**Which biaxial strain in the (0001) plane gives AlInS3 (R3c) the electronic permittivity we want?**

The task is to find the biaxial strain in the (0001) plane at which AlInS3 (R3c) has an electronic permittivity of 8.263, within 0.010. I use PBEsol in VASP for the calculations. I can only run the calculations at -1, 0, +1 and +2 %, so the answer must be picked from these settings.

Starting at 0 %, I obtain 8.309. Since the result is too high and one run shows no direction, I add a run at +1 %. It gives 8.378.

By a straight line through the two most recent points, the target lies at about −0.7 %. At −1 %, the closest setting I can use, I get 8.263. That is within the tolerance, which ends the search.